Out of 10 sheets that contain sulfur, we look for one with an electron affinity of 5.4 eV, within 0.1 eV, and compute the electron affinity one candidate at a time with optB86b-vdW in VASP. The geometry comes from another method: we relax each crystal structure with PBE+D3(BJ) before computing anything else.

Here is the band gap for each candidate, taken from earlier calculations.

```
candidate          form  band gap (eV)
MoSeS      single layer           1.68
MgAu2SiS4      2 layers           1.75
W2SeS3         2 layers           1.35
Hf2TiS6        2 layers           0.49
WSeS       single layer           1.79
GaS            2 layers           2.09
SnSeS          3 layers           0.75
ZrHf2S6        2 layers           1.06
InS        single layer           1.87
Pd3P2S8        3 layers           1.48
```

If we look at earlier results for sheets that contain sulfur, a larger band gap mostly comes with a smaller electron affinity. We choose the next candidate with that in mind.

First up is MgAu2SiS4. It comes out at 3.7 eV. Too low. We move to a smaller band gap and take Hf2TiS6, whose band gap is 0.49 eV. It gives 5.8 eV. Fitting a straight line to the last two results, we land at a band gap of roughly 0.73 eV. Among those left, SnSeS is closest with 0.75 eV, and it gives 5.5 eV. This crystal fits 5.4 eV, and the search ends here after three runs.